Among 11 crystals that contain oxygen, we search for one with a mean nearest-neighbour distance of 2.0979 Å, within 0.0100 Å, calculating each candidate in turn with SevenNet-0 in SevenNet. The following table gives the known mean atomic mass of each candidate.

```
candidate   structure  mean atomic mass (u)
HfSiGeSnO8       Imm2                    44
KSrLaTeO6       F-43m                    49
MgZrO3             Cm                    33
CsLiTa2O6      P4/mmm                    60
ZrTiO4           R-3m                    34
ZrSnO4           Cmmm                    46
Mg4CdO5            Cm                    29
ZnCdSn2O4      P4/mmm                    60
CaSO4            Cmcm                    23
InAgSn2O6       I-42m                    56
ZrHfO4         P4/mmm                    56
```

Earlier results for crystals that contain oxygen show that those with a higher mean atomic mass mostly have a larger mean nearest-neighbour distance as well. This trend guides the choice of candidates.

The search starts with KSrLaTeO6. Its mean nearest-neighbour distance is 2.1876 Å. To bring the value down, we try HfSiGeSnO8, with a mean atomic mass of 44 u, which is lower. It returns 1.8783 Å. A linear estimate places the target at a mean atomic mass of about 48 u. The candidate nearest to that is ZrSnO4, at 46 u, and it gives 2.1007 Å. With that, the search finds its crystal and ends.